We looked for the strain along [110] under uniaxial stress at which the volume per atom of ZnS (zinc blende) comes to 20.11 Å³, allowing a tolerance of 0.01 Å³. Each run used PBE in VASP. Calculations are available only at the following settings: -2.4, -1.6, -0.8 and 0 %.

A first calculation at 0 % yields 20.18 Å³.

The value so far is too high. Since stretching a crystal usually gives it more volume, the next setting to try is -0.8 %, which gives 20.11 Å³.

The search is finished: the result lies within the tolerance, reached in two runs.